Question: at which strain along [1-100] under uniaxial stress does the minimum direct gap of Ga2O3 (R-3c) reach 4.545 eV, within 0.007 eV? Calculations with HSE06@PBE in GPAW answer it. Before these calculations, all structures had been relaxed with PBEsol. Runs are available only at -1.5, -0.75, 0, +0.75 and +1.5 %.

Run 1 at 0 % gives 4.602 eV. The result is too high. One point does not give a direction. So the next run is at -1.5 %, giving 4.624 eV.

The value moved the wrong way. Going to the other side, at +0.75 %, gives 4.549 eV. That is close enough to 4.545 eV. Search done after three runs.